The biaxial strain in the (0001) plane that gives Mg2GeO4 (P-3m1) a chosen strain normal to the plane

This entry finds the biaxial strain in the (0001) plane at which the strain normal to the plane of Mg2GeO4 (P-3m1) reaches 0.362 %, within 0.040 %. Calculations with PBE in VASP 6.6.1 supply each value. Only the settings -1, -0.5, +0.5 and +1 % are available for this search.

The initial setting is -0.5 %, and the result is 0.178 %.

So far the result is too low, and a crystal that is stretched in a plane usually gets thinner across it. The next run therefore uses -1 % and yields 0.358 %.

With this result inside the tolerance, the search concludes after two runs.